Problem: which of 11 crystals of two elements has a volume per atom of 23.60 Å³, within 0.70 Å³? We calculate the volume per atom one candidate at a time, with revPBE+D3 in VASP 6.6.1.

We already have the mean atomic mass for each crystal. It is shown in the table.

```
candidate	mean atomic mass (u)
Au2Pb (cubic Laves)	200.4
InHg (rock salt)	157.7
Mg3Sb2 (P-3m1)	63.3
PbTe (rock salt)	167.4
TaN (NiAs type)	97.5
HoSe (CsCl type)	122.0
TiO2 (C2/m)	26.6
Cu2O (Pn-3m)	47.7
TaS2 (CdI2 type)	81.7
AlN (rock salt)	20.5
GaAs (wurtzite)	72.3
```

Among crystals of two elements, a higher mean atomic mass mostly goes with a larger volume per atom. This is known from earlier results. It helps us choose the next candidate.

1. We start with TaS2. The calculation gives 19.22 Å³.
2. We are below the target. We therefore move to a higher mean atomic mass. The candidate HoSe has 122.0 u and gives 23.09 Å³.

The result agrees with the target 23.60 Å³ within the tolerance. The search ends with this crystal after two runs.